# Finding a crystal with the right shear modulus among crystals that contain boron

The task is to pick, from 11 crystals that contain boron, the one whose shear modulus is 277.17 GPa within 5.00 GPa. We work through the candidates one by one, using r2SCAN in VASP 6.6.1.

Here is the volume per atom for each candidate, as found in earlier calculations.

| candidate | structure | volume per atom (Å³) |
|---|---|---|
| AlGa2BP2N2 | Pm | 13.506 |
| B3P2N | P3m1 | 9.791 |
| AlBP2 | R3m | 15.996 |
| AlB2 | P6/mmm | 8.431 |
| InBSbN | P3m1 | 17.397 |
| BP | wurtzite | 11.638 |
| In2BAsP2 | I-4m2 | 21.180 |
| BaB6 | Pm-3m | 11.106 |
| B4PN3 | P-43m | 7.338 |
| InBPN | P3m1 | 13.886 |
| GaB2PN2 | I-4m2 | 9.643 |

Among crystals that contain boron, earlier results show that the shear modulus is mostly lower when the volume per atom is larger. This guides our choice of candidate.

1. Our first calculation is for InBSbN, with a result of 49.78 GPa.
2. The result is below the target. Following the rule of thumb, we move to a smaller volume per atom and choose B4PN3 (7.338 Å³), which gives 275.94 GPa.

We are now close enough to the target of 277.17 GPa, and this crystal is the one we wanted.